**Finding the strain along [0001] under uniaxial stress that gives Si3Ge (P3m1) a target elastic constant C33**

The target is an elastic constant C33 of 210 GPa for Si3Ge (P3m1), with a tolerance of 1 GPa. We vary the strain along [0001] under uniaxial stress and compute each setting with PBEsol in Quantum ESPRESSO. Runs are possible only at -1.5, -1, -0.5 and 0 %, and the search therefore stays within this set.

The first run, at 0 %, gives 201 GPa. The value from the first run is too low. That run used an extreme setting, so the search moves to the one side left open and tries -0.5 %. The result is 204 GPa.

A linear estimate from the last two runs places the target near -1.50 %. We run at -1.5 %, the closest setting available, and obtain 210 GPa. That meets the tolerance, so no further run is needed.

The table that follows gives the complete list of runs, ordered as we perform them.

| strain (%) | C33 (GPa) |
|---|---|
| 0 | 201 |
| -0.5 | 204 |
| -1.5 | 210 |